### Selection by effective electron mass within a set of crystals that contain oxygen

Using WC in PySCF, we calculated the effective electron mass for one candidate at a time in order to find which of 9 crystals that contain oxygen reaches 0.564 mₑ within 0.020 mₑ. The geometries were taken from earlier relaxations performed with r2SCAN.

Earlier calculations provide the band gap of each candidate. These are collected in the following table.

| candidate | band gap (eV) |
|---|---|
| HfGeO3 (cubic perovskite) | 1.4 |
| HfPbO3 (cubic perovskite) | 2.4 |
| Hf2SiSnO8 (I-4m2) | 3.6 |
| HfSnO3 (R3m) | 2.6 |
| SrHfO3 (cubic perovskite) | 3.7 |
| Sr2SiGeO6 (P4/mmm) | 1.0 |
| HfGeO3 (R3m) | 3.6 |
| HfSnO3 (cubic perovskite) | 1.7 |
| HfO2 (fluorite) | 4.0 |

Among crystals that contain oxygen, earlier results show that a larger band gap generally goes with a larger effective electron mass. This trend guided the choice of candidates. We began with HfSnO3 (R3m), for which the effective electron mass was calculated to be 0.377 mₑ. Since the value was too low, Hf2SiSnO8 was calculated next, its band gap of 3.6 eV being larger. The result was 0.571 mₑ. As the value lies within the tolerance, this is the crystal sought, found after two runs.